**HfTiO4 (P-4m2): finding the pressure that gives the wanted minimum direct gap**

Here we look for a pressure that brings the minimum direct gap of HfTiO4 (P-4m2) to 4.537 eV. The tolerance is 0.005 eV. The runs use GLLB-SC in GPAW. Before these calculations, the structures had been relaxed with r2SCAN. The calculations can be done at 0, 3, 6, 9 and 12 GPa. No other settings are available.

First run: at 0 GPa, we get 4.437 eV.
Since the first setting was at the end of the list and gave a value that is too low, the remaining settings all lie on one side. We take 3 GPa. The result is 4.464 eV.
A straight line through the last two points meets the target at roughly 11.1 GPa. So we try 12 GPa next. The result is 4.540 eV.
That falls within the tolerance. We are done after three runs.